## How I picked one of the crystals of space group P3m1 for its effective hole mass

Which of 9 crystals of space group P3m1 has an effective hole mass of 0.12 mₑ, within 0.02 mₑ? I worked through them one at a time with PBE+D3 calculations in GPAW. All geometries had been relaxed with PBE+D3(BJ) before I ran these calculations.

From earlier calculations I already had the minimum direct gap of each candidate:

```
candidate	minimum direct gap (eV)
Ga4In4Se5S3	0.604
Ag4I3Cl	1.115
Ga3InSe3S	0.692
Ag3AuI4	1.008
Ga4TeSe3	0.455
GaIn3Se3S	0.394
Ga3InTeSe3	0.381
SiPbN2	1.220
Ga2TeSe	0.325
```

I chose the next candidate using a trend from earlier results: for crystals of space group P3m1, a larger minimum direct gap mostly means a larger effective hole mass. First I calculated Ga3InSe3S and got 0.24 mₑ. This is too high, so a crystal with a smaller minimum direct gap is next: Ga4TeSe3, with 0.455 eV. It gives 0.15 mₑ. Linearly, the last two results point to a minimum direct gap of about 0.376 eV. The nearest remaining crystal is Ga3InTeSe3 with 0.381 eV. It comes out at 0.13 mₑ. This is the one, and the search ends here.